This search asks which of 13 crystals of three elements has an elastic constant C12 of 29.1 GPa, within 6.0 GPa. We calculate the elastic constant C12 with PET-MAD-S 1.6 in UPET, one candidate at a time. Earlier calculations give the mean nearest-neighbour distance of each candidate, listed below.

```
candidate,structure,mean nearest-neighbour distance (Å)
NbMoC2,P4/mmm,2.212
Ca3AsBr3,Pm-3m,2.962
HfNb3N4,R-3m,2.214
BaIn2P2,P6_3/mmc,2.771
Mg4CdS5,R3m,2.460
Be2PbP2,P-3m1,2.387
Zn4SeS3,P3m1,2.347
Al3Sb2As,P3m1,2.570
K4PdPt,R-3m,3.271
SiSn2C5,P3m1,1.764
Al4CuRh,I422,2.546
Mg4SnN4,P-43m,2.081
MgHgSe2,P-6m2,2.621
```

The search draws on a trend from earlier results: crystals of three elements with a larger mean nearest-neighbour distance mostly have a lower elastic constant C12.

Ca3AsBr3 comes first and gives an elastic constant C12 of 10.4 GPa.

The result falls short of the target. We pick MgHgSe2, with a smaller mean nearest-neighbour distance of 2.621 Å, and obtain 60.2 GPa.

A linear estimate through the last two results gives a mean nearest-neighbour distance of about 2.834 Å for the target. BaIn2P2, at 2.771 Å, comes closest among those left and yields 29.2 GPa.

With this result inside the tolerance, the search is complete.